Pb5SeS4 (C2/m): mean nearest-neighbour distance as a function of biaxial strain in the (001) plane

The question addressed was at what biaxial strain in the (001) plane the mean nearest-neighbour distance of Pb5SeS4 (C2/m) would be 2.967 Å, with a tolerance of 0.001 Å. It was answered by a series of r2SCAN calculations in VASP. The calculations were restricted to -1.5, 0, +1.5 and +3 %, and no other settings were available.

The initial setting was 0 %, for which 2.987 Å was obtained. The current value was too high, and because stretching a crystal usually moves its atoms apart, the search turned to the side this implied. At −1.5 % the result was 2.967 Å. This value satisfied the tolerance set for the target, and the search finished after two runs in total.